### Choosing the thickness of a film with (110) faces that gives KH (rock salt) a wanted minimum direct gap

Using rev-vdW-DF2 in VASP, we look for the thickness of a film with (110) faces that brings the minimum direct gap of KH (rock salt) to 2.650 eV, within 0.010 eV. The crystal structures were relaxed beforehand with PBEsol, and these calculations start from those structures. We're limited here, because the only settings available for a run are 4, 7.9, 11.9 and 15.9 Å.

Beginning at 11.9 Å, the result is 2.774 eV.

That's above the target. Since one run can't tell us the direction, we add a run at 4 Å, which gives 2.519 eV.

Now we know the target sits between 4 Å and 11.9 Å, so we try 7.9 Å, which lies between them, and get 2.645 eV.

That result is within the tolerance, and the search ends.